# Tuning the volume per atom of ScNi (CsCl type) by share of Sc replaced by Al

At which share of Sc replaced by Al does the volume per atom of ScNi (CsCl type) reach 14.662 Å³, within 0.200 Å³? This is answered here by calculations with PET-OMAD-S in UPET. For reference, the available settings are 0, 33.3, 66.7 and 100 %, and no others.

Starting at 33.3 %, the calculation gives 14.031 Å³.

Since the result is too low and the direction is not yet known, the next run is at 0 %. It yields 15.198 Å³. Neither 0 % nor 33.3 % gives a result within the tolerance, although the target of 14.662 Å³ lies between them and they are neighbours. The closer of the two is 0 %, at 15.198 Å³. Linear interpolation puts the target at about 15 %.